Calculations with PET-MAD-S 1.6 in UPET 0.3.1 are used to search 12 crystals of space group I-42d that contain phosphorus for one with a formation energy of -0.179 eV/atom, within 0.010 eV/atom. Only one candidate is calculated at a time. The following values of the volume per atom are available from earlier calculations.

| candidate | volume per atom (Å³) |
|---|---|
| SiPbP2 | 22.9 |
| CdSiP2 | 21.2 |
| CuPN2 | 9.5 |
| BeSnP2 | 19.9 |
| CdSnP2 | 25.5 |
| CdPbP2 | 27.0 |
| CuSiP2 | 17.7 |
| CdGeP2 | 22.5 |
| AgPN2 | 11.1 |
| GeSnP2 | 22.5 |
| MgGeP2 | 22.2 |
| SiSnP2 | 21.6 |

The selection is guided by earlier results for crystals of space group I-42d that contain phosphorus, in which a larger volume per atom mostly accompanies a higher formation energy.

A first calculation is made for AgPN2, giving -0.202 eV/atom. This is too low, so a crystal with a larger volume per atom is taken next: CuSiP2, whose volume per atom is 17.7 Å³. It gives -0.181 eV/atom. Since the target of -0.179 eV/atom is met within the tolerance, this crystal is taken as the answer.